## Selecting among crystals of space group R3m by minimum direct gap

This section identifies which of 9 crystals of space group R3m reaches a minimum direct gap of 1.94 eV to within 0.06 eV. Each candidate is calculated in turn with MS2 in GPAW. The crystal structures had been relaxed with PBE+D3(BJ) before these calculations.

For each candidate, the mean atomic mass is available in advance, as listed below.

```json
[
  {"candidate": "WS2", "mean atomic mass (u)": 82.7},
  {"candidate": "InSbSe3", "mean atomic mass (u)": 94.7},
  {"candidate": "WSeS", "mean atomic mass (u)": 98.3},
  {"candidate": "GaTe", "mean atomic mass (u)": 98.7},
  {"candidate": "BiSbS3", "mean atomic mass (u)": 85.4},
  {"candidate": "GaSe", "mean atomic mass (u)": 74.3},
  {"candidate": "InSbTe2S", "mean atomic mass (u)": 104.8},
  {"candidate": "GaS", "mean atomic mass (u)": 50.9},
  {"candidate": "MoSeS", "mean atomic mass (u)": 69.0}
]
```

Among crystals of space group R3m, a higher mean atomic mass mostly goes with a smaller minimum direct gap, according to earlier results. The search uses this trend. InSbTe2S is calculated first and gives a minimum direct gap of 1.03 eV. Being below the target, the result calls for a lower mean atomic mass. The next candidate, WS2 at 82.7 u, gives 1.98 eV. The search is thus complete after two runs, with this crystal as the result.